The goal is a volume per atom of 11.33 Å³ for TaN (P-62m), within 0.02 Å³. We look for the biaxial strain in the (10-10) plane that gives it. The runs use PET-OMat-S in UPET. There are runs at -1.5, -0.75, 0, +0.75 and +1.5 %. Those are the only settings we can use.

The search begins at +1.5 %, which gives 11.78 Å³. The value came out too high. What we know is that stretching a crystal usually gives it more volume. So +0.75 % is the sensible next step. It gives 11.67 Å³.

From a straight line through the last two runs, the target sits at roughly -1.57 %. Running at -1.5 %, the closest option, gives 11.34 Å³. That result falls inside the tolerance. The search ends here, with three runs in total.